**Finding the pressure that gives HfN (rock salt) a target mean nearest-neighbour distance**

The target is a mean nearest-neighbour distance of 2.241 Å for HfN (rock salt), with a tolerance of 0.001 Å. We vary the pressure and compute each setting with PBEsol in ABINIT. Runs are possible only at 0, 1.5, 3 and 6 GPa, and the search therefore stays within this set.

At 0 GPa, the first calculation yields 2.248 Å.
So far the value is too high. We know that pressure usually brings the atoms closer together. The next run therefore uses 3 GPa and returns 2.241 Å.
This is close enough to the target of 2.241 Å, and the protocol ends after two runs.